# Finding the share of Ge replaced by Si that gives Ge3N4 (I-43d) a target density

Goal: a density of 5.5 g/cm³ for Ge3N4 (I-43d), within 0.1 g/cm³, by varying the share of Ge replaced by Si. All runs use PBEsol in the unnamed code. Runs are possible only at 0, 16.7, 50, 83.3 and 100 %.

Run 1 at 100 %: 3.5 g/cm³. The first run was made at an end of the range, and its value falls short of the target. This leaves settings on one side only, and 83.3 %, run next, gives 3.9 g/cm³. The last two runs give a linear estimate of about 16 %, so the next run is at 16.7 %, the nearest available setting. It gives 5.4 g/cm³. This is within the tolerance, so the search ends.